Using LDA in CP2K, we search for the biaxial strain in the (010) plane that brings the band gap of Mg3Zn5O8 (Imm2) to 1.401 eV, accepting any result within 0.007 eV. The crystal structures were relaxed beforehand with PBE, a different method from the one used for these values. The calculations can be done at -0.75, 0, +0.75 and +1.5 % and at no other settings.

Our first calculation was done at -0.75 %. It gives 1.483 eV. The first run already used the setting at the end of the range, and its value came out too high. Only settings on one side remain, so the next run used 0 %, which gave 1.451 eV. Taking a straight line through the last two runs, we expect the target near +1.17 %. The run at +1.5 %, the nearest setting available, gives 1.344 eV. Drawing a straight line through the last two results puts the target at roughly +0.70 %. The next run was therefore at +0.75 %, the nearest available setting, and gives 1.399 eV. The value is within the tolerance, and we stopped the search at this point, after four runs in total.